A target linear thermal expansion coefficient at 300 K: choosing among crystals with the half-Heusler structure

To find which of 13 crystals with the half-Heusler structure has a linear thermal expansion coefficient at 300 K of 7.92 ×10⁻⁶/K, within 0.50 ×10⁻⁶/K, we run PET-OMAD-S calculations in UPET 0.3.1 on one candidate at a time.

Earlier calculations give the formation energy of each candidate:

| candidate | formation energy (eV/atom) |
|---|---|
| NbRuSi | -0.33 |
| ZrPdSn | -0.83 |
| LiCdP | -0.47 |
| LiZnN | -0.36 |
| HfPdSn | -0.76 |
| AlCuAg | 0.11 |
| YAuPb | -0.73 |
| LiGaGe | -0.29 |
| MgAgSn | -0.20 |
| LiMgN | -0.72 |
| TiIrSb | -0.78 |
| RuMoSi | -0.21 |
| ZrPdGe | -0.82 |

In earlier results for crystals with the half-Heusler structure, the linear thermal expansion coefficient at 300 K mostly rises with the formation energy, so a higher formation energy points to a larger linear thermal expansion coefficient at 300 K. This guides our choice. Starting with NbRuSi, we get a linear thermal expansion coefficient at 300 K of 9.00 ×10⁻⁶/K. This lies above the target. A crystal with a lower formation energy comes next, namely LiCdP (-0.47 eV/atom), and the result is 18.74 ×10⁻⁶/K. The result for LiCdP moved away from the target, against the rule of thumb, so formation energy is not all that counts. We continue the search. To come down, we choose ZrPdGe, whose formation energy is lower, at -0.82 eV/atom. Its result is 7.63 ×10⁻⁶/K. That matches 7.92 ×10⁻⁶/K closely enough, and we have found our crystal.